For H5SeC9ClO (P-1), we vary the pressure and calculate the volume per atom with r2SCAN+D3(BJ) in the unnamed code until it meets 11.24 Å³, within 0.09 Å³. Our setup supports runs at 0, 1, 2 and 4 GPa only.

The search begins at 2 GPa, with a result of 10.18 Å³. The current result is too low, and pressure lowers the volume per atom. The next run therefore uses 0 GPa and yields 11.30 Å³. That is within the tolerance, which ends the search after two runs.